Setting the lattice parameter c of Hf2Ta3C5 (R-3m) through the pressure

For Hf2Ta3C5 (R-3m), the aim is to find the pressure at which the lattice parameter c becomes 38.7677 Å, within 0.0100 Å. This was done with PET-MAD-S 1.6, using UPET. Keep in mind that we can run it at 0, 1.5, 3 and 4.5 GPa, and at no other setting.

The first setting tried was 0 GPa, and it gave 39.0231 Å.

The value so far is too high. Since pressure usually shortens the lattice parameters, the next setting belongs on the side that corrects this, so I tried 1.5 GPa, which gives 38.9359 Å.

The linear estimate from the two latest runs is about 4.4 GPa. At 4.5 GPa, the nearest setting available, the result was 38.7616 Å.

This result is close enough to 38.7677 Å, so no further runs are needed. The search took three runs in total.

The table below lists every run from the steps above, in the order they were done.

```
pressure (GPa)	c (Å)
0	39.0231
1.5	38.9359
4.5	38.7616
```